# Search over pressure for a wanted lattice parameter c of Ni8SiGe3 (Imm2)

The pressure at which the lattice parameter c of Ni8SiGe3 (Imm2) reaches 6.7830 Å, within 0.0050 Å, was determined by calculations with MACE-MPA-0 in MACE 0.3.16. Runs can only be carried out at the following settings: 0, 3, 6 and 12 GPa.

A value of 6.8903 Å was obtained from the first run, at 0 GPa.

It is known that pressure usually shortens the lattice parameters. With the current value too high, the search was therefore moved to 3 GPa, where 6.8611 Å was found.

From a straight line through the last two runs, the target is expected at about 11.0 GPa. The closest available setting is 12 GPa, and it gave 6.7858 Å.

This lies within the tolerance, and the search was stopped after three runs.